The formation energy of CsPbBr3 (cubic perovskite) should come to −1.4566 eV/atom (tolerance 0.0090 eV/atom). The share of Br replaced by Cl is varied, and each setting is calculated with MACE-MPA-0 in MACE 0.3.16. We can set up runs at 0, 33.3, 66.7 and 100 % and at no other setting.

The first setting tried is 100 %, which gives −1.6444 eV/atom.

With the first run at the end of the range and the result too low, the search can only go one way. 33.3 % comes next and gives −1.5199 eV/atom.

The step helped but fell short. Next is 0 %, with −1.4579 eV/atom.

Target reached, and the search ends after three runs.